Find the share of As replaced by Sb that brings the density of Al7As4P3 (C2) to 3.45 g/cm³ within 0.02 g/cm³. Calculations use PET-OMat-S in UPET 0.3.1. Restrict the search to 0, 25, 50, 75 and 100 %, since these are the only settings at which runs can be carried out.

At 50 % the result is 3.34 g/cm³. This is too low, and one run does not show which way to go, so a second run is made at 100 %. It gives 3.55 g/cm³.

A straight line through the last two runs reaches the target at about 76 %. The nearest available setting is 75 %, which gives 3.45 g/cm³. This falls within the tolerance, which ends the search.

Below is a summary of every run, listed in the order in which it was done.

| share replaced (%) | density (g/cm³) |
|---|---|
| 50 | 3.34 |
| 100 | 3.55 |
| 75 | 3.45 |